**Screening crystals that contain sulfur for a target band gap**

Among 14 crystals that contain sulfur, a crystal with a band gap of 1.18 eV, within 0.10 eV, was sought. Candidates were calculated one after another using HSE06@PBE in GPAW. The geometries had been relaxed with a different method, PBEsol, prior to these calculations.

Each candidate is listed below with its mean atomic mass, which was known before the search.

```json
[
  {"candidate": "Pb4Se3S", "structure": "I4/mmm", "mean atomic mass (u)": 137.2},
  {"candidate": "CaPb3S4", "structure": "Pm-3m", "mean atomic mass (u)": 98.7},
  {"candidate": "Cd2HgS3", "structure": "I-4m2", "mean atomic mass (u)": 86.9},
  {"candidate": "Ge3Sn3Te3Se2S", "structure": "Cm", "mean atomic mass (u)": 95.6},
  {"candidate": "Mg8Se5S3", "structure": "I4/mmm", "mean atomic mass (u)": 42.8},
  {"candidate": "ZnPb4SeS4", "structure": "Cm", "mean atomic mass (u)": 110.1},
  {"candidate": "LiNbS3", "structure": "C2/m", "mean atomic mass (u)": 39.2},
  {"candidate": "Zn3CdTeS3", "structure": "P3m1", "mean atomic mass (u)": 66.5},
  {"candidate": "InTlS2", "structure": "P6_3/mmc", "mean atomic mass (u)": 95.8},
  {"candidate": "Ca2Zn2S3O", "structure": "Pmm2", "mean atomic mass (u)": 40.4},
  {"candidate": "TaAgS3", "structure": "R3c", "mean atomic mass (u)": 77.0},
  {"candidate": "MgAl4CdS8", "structure": "F-43m", "mean atomic mass (u)": 35.8},
  {"candidate": "ZnCd5SeS5", "structure": "P3m1", "mean atomic mass (u)": 72.2},
  {"candidate": "Na8S3O", "structure": "Pm-3m", "mean atomic mass (u)": 24.7}
]
```

For crystals that contain sulfur, earlier results indicated that band gap mostly fell as mean atomic mass rose, with a higher mean atomic mass giving a smaller band gap. Candidates were chosen accordingly. Starting with TaAgS3, the result was 1.53 eV. The result was above the target, so the next candidate had a higher mean atomic mass. This was Cd2HgS3 (86.9 u), which gave 1.43 eV. A straight line through the last two results put the target at a mean atomic mass of about 111.7 u. Of the remaining candidates, ZnPb4SeS4 came nearest, with 110.1 u, and it gave 1.40 eV. Since the last result exceeded the target, Pb4Se3S was tried next, as its mean atomic mass of 137.2 u was higher. It gave 0.50 eV. The search ended without a match. Based on the results so far and the rule that guided the search, the wanted crystal was expected to have a mean atomic mass between 110.1 u and 137.2 u, but none of the untried candidates fell in that range. The closest result was that of ZnPb4SeS4, at 1.40 eV.